## Finding the biaxial strain in the (111) plane that gives LiMg2Pt (Heusler) a target density

To find the biaxial strain in the (111) plane that brings the density of LiMg2Pt (Heusler) to 6.32 g/cm³ (within 0.01 g/cm³), I ran a series of PBE calculations in SIESTA. For this I'm restricted to runs at -1, 0, +1 and +2 %.

I started at 0 % and got 6.23 g/cm³.

So far the value is too low. We know that stretching a crystal usually lowers its density, so the next setting I tried was −1 %. It gave 6.32 g/cm³.

That falls inside the tolerance, and the search took two runs in total.